With MACE-MPA-0 in MACE, the maximum zone-centre phonon frequency without LO shift of 9 crystals of space group I-4 is calculated in turn to find one within 20.0 cm⁻¹ of 399.1 cm⁻¹. For each candidate, the bulk modulus is known from earlier calculations:

```
candidate   bulk modulus (GPa)
Zn2GaPN4                   159
MgCu4O5                    104
MgZnSn2Sb4                  43
AlGaAg2S4                   58
MgZnSi2Sb4                  47
Li2CdSiSe4                  32
MgZnGe2Sb4                  44
HfNbGe2O8                  203
MgZnPb2Sb4                  41
```

The choice is guided by earlier results for crystals of space group I-4: where the bulk modulus is higher, the maximum zone-centre phonon frequency without LO shift is mostly higher as well.

1. For Zn2GaPN4, the first candidate, the maximum zone-centre phonon frequency without LO shift is 829.9 cm⁻¹.
2. This is above the target. A candidate with a lower bulk modulus should help, and MgZnPb2Sb4 has one, at 41 GPa. Its result is 263.5 cm⁻¹.
3. A straight line through the last two results puts the target at a bulk modulus of about 69 GPa. Of the crystals left, AlGaAg2S4 comes nearest (58 GPa), and it gives 406.6 cm⁻¹.

Being close enough to 399.1 cm⁻¹, this crystal ends the search.